### Finding a wanted formation energy among crystals of space group P6/mmm that contain molybdenum

Which of 8 crystals of space group P6/mmm that contain molybdenum has a formation energy of −0.15 eV/atom, to within 0.01 eV/atom? We calculate the formation energy one candidate at a time with PET-OMat-S in UPET. Earlier calculations give the mean nearest-neighbour distance for every candidate, as listed here.

```
candidate  mean nearest-neighbour distance (Å)
Co6MoSi6                                  2.36
Ni6MoSi6                                  2.38
Ru6MoSi6                                  2.43
Pd6MoSi6                                  2.50
Al2Mo                                     2.60
Mg2MoB6                                   1.98
MoP2                                      2.50
MoB2                                      1.97
```

The choice is guided by a trend seen in earlier results for crystals of space group P6/mmm that contain molybdenum: a larger mean nearest-neighbour distance mostly means a higher formation energy. For Co6MoSi6, the first candidate, the formation energy is −0.46 eV/atom. Too low, so we pick a larger mean nearest-neighbour distance. For Pd6MoSi6, with 2.50 Å, we get −0.26 eV/atom. A straight line through the last two points reaches the target at a mean nearest-neighbour distance near 2.58 Å. The best match left is Al2Mo, with a mean nearest-neighbour distance of 2.60 Å, which gives −0.15 eV/atom. So this is the crystal that matches the target of −0.15 eV/atom, and the search ends.